We search 12 crystals that contain tellurium for a band gap of 0.32 eV, within 0.02 eV. The calculations use PBE+D3(BJ) in ABINIT. One candidate is done at a time.

The mean atomic mass is known for all of them. It is listed below.

```
candidate,mean atomic mass (u)
InSbTe2Se (R3m),114.2
Sb2TeSeS (Pm),96.4
Al2Ga2Te2SeS (P3m1),70.0
ZnTe (P6_422),96.5
GaHgTeSe (P-6m2),119.2
InSbTeSe2 (R3m),104.4
Bi5SbTe5Se (P3m1),157.0
As2Te2Se (C2/m),96.8
MgTe (rock salt),76.0
Ga4Te2SeS (Cm),80.6
BiSbTeSe2 (R3m),123.3
Sb2TeS2 (R3m),87.0
```

For crystals that contain tellurium, a higher mean atomic mass mostly goes with a smaller band gap. We use this to pick the next candidate.

1. First candidate: ZnTe, giving 0.54 eV.
2. Since the result is too high, the next candidate has a higher mean atomic mass. This is GaHgTeSe, with 119.2 u. Its result: 0.00 eV.
3. A straight line through the last two results puts the target at a mean atomic mass of about 105.7 u. Of the candidates left, InSbTeSe2 comes nearest, at 104.4 u. It gives 0.31 eV.

The result is within the tolerance. The search ends with this crystal.